Finding the thickness of a film with (001) faces that gives LuN (rock salt) the minimum direct gap we want

We want the thickness of a film with (001) faces at which the minimum direct gap of LuN (rock salt) reaches 0.17 eV, within 0.01 eV, and we find it with PBE calculations in Quantum ESPRESSO. The structures we start from come out of an earlier relaxation with PBEsol, not with the method used here. We can only run calculations at 7, 9.4, 11.7 and 14.1 Å, so those are the settings we have to work with.

Running first at 7 Å, we get 0.37 eV. Starting at an end of the range, we get a value that is too high. That leaves one direction to search in. 9.4 Å comes next and gives 0.26 eV. The last step helps but doesn't reach the target, so we continue to 14.1 Å. That gives 0.17 eV. That falls inside the tolerance around the target, and we are done after three runs.